### Searching crystals that contain titanium for a target density

Goal: find, among 12 crystals that contain titanium, a crystal whose density is 11.3 g/cm³ within 0.4 g/cm³. Calculations use PBEsol in the unnamed code, one candidate at a time. Already available for every candidate is the mean atomic mass, listed here.

| candidate | structure | mean atomic mass (u) |
|---|---|---|
| Ti4SiC3 | P6_3/mmc | 31.9 |
| TiTa2CrW2 | C2/m | 138.2 |
| Sr2ZrTiO6 | Pmm2 | 41.0 |
| ZrTiGe | R3m | 70.6 |
| TiNbCN | P4/mmm | 41.7 |
| Ba2TiMoO6 | Fm-3m | 51.4 |
| Hf4Ti3N7 | R-3m | 68.3 |
| Ti2NiW | P4/mmm | 84.6 |
| TiIrWMo | F-43m | 130.0 |
| ZrTiW2N2 | Amm2 | 89.1 |
| Na8Ti3SnO12 | C2 | 26.6 |
| TiTaAlMo | P4mm | 87.9 |

Among crystals that contain titanium, a higher mean atomic mass has mostly gone with a higher density in earlier results, so the choice is made with that in mind. For Ti4SiC3, the first candidate, the calculated density is 4.7 g/cm³. Since this falls short, a candidate with a higher mean atomic mass is chosen: ZrTiW2N2 (89.1 u), which returns 11.5 g/cm³. Close enough to 11.3 g/cm³. This crystal is the one, found after two runs.